This entry tracks the search for the pressure that brings the elastic constant C12 of InN (wurtzite) to 114.7 GPa, within 1.0 GPa, using PBEsol calculations in Quantum ESPRESSO. The available runs cover 0, 1.5, 3 and 4.5 GPa, and nothing in between or beyond.

At 0 GPa, the first result is 107.7 GPa.

At the end of the range, the first run gave a value that is too low. That leaves settings on one side only. Next is 3 GPa, which gives 122.7 GPa.

A straight line through the last two runs reaches the target at about 1.4 GPa. The nearest available setting is 1.5 GPa, which gives 115.2 GPa.

That is within the tolerance, so the search stops here.